The search covers 11 crystals of space group Cmme and looks for a Young's modulus of 346.39 GPa within 10.00 GPa. Each candidate is calculated in turn with MACE-MPA-0 in MACE.

Earlier calculations give the volume per atom of each candidate:

```
candidate  volume per atom (Å³)
Zn3AsP                   19.794
TaNbW4                   16.741
FeCoNiW                  11.827
Cd3AsP                   25.813
PtRhPb4                  23.669
HfCoNiSi2                13.574
WMo                      15.857
NaAuO                    19.340
InCu3O2                  15.776
Al2CoCu                  12.371
BaNi2AsP                 19.447
```

Earlier results for crystals of space group Cmme indicate that those with a larger volume per atom mostly have a lower Young's modulus, and the search uses this. Al2CoCu comes first and gives 208.43 GPa. To raise the result, FeCoNiW is tried, with a smaller volume per atom of 11.827 Å³. It gives 341.47 GPa. With this crystal the target 346.39 GPa is met, and the search ends after two runs.